Using UPET 0.3.1 with PET-MAD-S 1.6, a series of runs is made to locate the pressure at which the lattice parameter a of Ba2TiSnO6 (P4/mmm) matches 4.00 Å to within 0.01 Å. Calculations can be run only at the following settings: 0, 2.5, 5 and 10 GPa.

Starting at 0 GPa yields 4.08 Å. It is known that pressure usually shortens the lattice parameters. With the present value too high, the search therefore moves to 2.5 GPa, which returns 4.06 Å. Fitting a straight line to the last two results puts the target at roughly 10.0 GPa. The closest setting that can be used is 10 GPa, and it gives 4.00 Å. This is within tolerance of the target, so the search ends here.